### A search among crystals that contain lead for a chosen refractive index

This search looks among 12 crystals that contain lead for a refractive index of 2.30 within 0.02. Candidates are taken one by one, and each is calculated with PBEsol in the unnamed code. The table below gives the band gap for each candidate, taken from earlier calculations.

| candidate | band gap (eV) |
|---|---|
| PbClF (P4/nmm) | 3.35 |
| Cs3SrPb2Cl9 (P-3m1) | 3.20 |
| Cs3RbPb4Br12 (Pm) | 2.73 |
| InPbI3 (Cmcm) | 1.64 |
| Pb5Br8Cl2 (P4/n) | 2.48 |
| MgTi2PbO6 (Pmm2) | 2.61 |
| ZrSn2Pb3O9 (Pmm2) | 1.81 |
| ZrHfPb2O6 (P4/mmm) | 2.35 |
| PbTiO3 (P4mm) | 1.70 |
| HfTiPb2O6 (I4mm) | 2.25 |
| Nb6PbO16 (Amm2) | 1.67 |
| MgSnPbBr6 (P312) | 1.73 |

Earlier results for crystals that contain lead show that those with a larger band gap mostly have a lower refractive index, and we use this to guide the choice.

The first candidate is Pb5Br8Cl2, and its refractive index comes out as 2.50. Since the result is above the target, the next candidate should have a larger band gap. We choose MgTi2PbO6 (2.61 eV), which gives 2.31. This crystal therefore meets the target of 2.30, and the search is complete.